**Minimum direct gap of AgBr (rock salt) versus pressure: search for a target value**

The aim is to find the pressure at which the minimum direct gap of AgBr (rock salt) reaches 2.906 eV, within 0.020 eV. Calculations with PBEsol in SIESTA are used. The available settings are limited to 0, 1.5, 3 and 6 GPa.

Starting at 0 GPa, the result is 2.798 eV. With the value of the first run too low at the extreme setting, the search can proceed in one direction only. It continues with 3 GPa, giving 3.013 eV. A straight line through the two latest results meets the target near 1.5 GPa, so 1.5 GPa is run next. It gives 2.910 eV. The result meets the target of 2.906 eV within tolerance, so the search stops here, after three runs.

The runs, listed in the order in which they were made:

| pressure (GPa) | minimum direct gap (eV) |
|---|---|
| 0 | 2.798 |
| 3 | 3.013 |
| 1.5 | 2.910 |